Using r2SCAN in GPAW, we calculate the density of 12 crystals of space group Pm-3 one at a time until one reaches 8.676 g/cm³, within 0.070 g/cm³. The mean atomic mass is known for all candidates. The table collects it.

```
candidate  mean atomic mass (u)
Nb6GaPt                  102.78
Nb6InPb                  109.93
Nb6InSn                   98.87
Nb6CoCu                   84.99
Nb6GaSn                   93.23
Ta6GaPt                  168.81
Nb6GaPb                  104.29
Nb6AlGa                   81.77
Nb6AlSn                   87.89
Nb6BiSb                  111.02
Nb6CoRh                   89.91
Nb6GaGe                   87.47
```

The choice follows a trend seen in earlier results for crystals of space group Pm-3. Those with a higher mean atomic mass mostly have a higher density.

The first candidate is Nb6InPb. It gives 9.655 g/cm³. The value is too high. Next comes Nb6InSn, whose mean atomic mass of 98.87 u is lower, and it gives 8.803 g/cm³. We fit a straight line to the last two results and read off a mean atomic mass of about 97.22 u. Next is Nb6GaSn, whose mean atomic mass of 93.23 u is closest. It gives 8.638 g/cm³. So this is the crystal we want. The search takes three runs in total.